Task: which of 13 crystals that contain mercury has a shear modulus of 17.4 GPa, within 0.3 GPa? We calculate the shear modulus with PET-OMAD-S+D3(BJ) in UPET, one candidate at a time. We already know the formation energy of every candidate from earlier calculations:

```
candidate	structure	formation energy (eV/atom)
ZnCd2HgS4	P3m1	-0.584
ZnCd3HgTe5	Cm	-0.229
MgZnHgS3	P3m1	-0.842
ZnHgSe2	P3m1	-0.337
Zn3Cd2HgTe3Se3	P31m	-0.297
ZnHg2Te3	Imm2	-0.128
Zn2CdHg2Te5	Imm2	-0.187
MgCdHgS3	P3m1	-0.795
MgBeHgS3	P3m1	-0.857
ZnCdHgS3	Imm2	-0.576
Cd2Hg2Te3S	Pm	-0.202
ZnHgS2	P3m1	-0.520
Mg2Cd3Hg3S8	P222	-0.708
```

This rule holds for crystals that contain mercury in earlier results: if the formation energy is higher, the shear modulus is mostly lower. It guides the search. Candidate 1 is MgBeHgS3. We get a shear modulus of 20.2 GPa. This is too high. So we pick a crystal with a higher formation energy: ZnCd2HgS4, with −0.584 eV/atom. It gives 17.4 GPa. This matches the target of 17.4 GPa. The search ends here.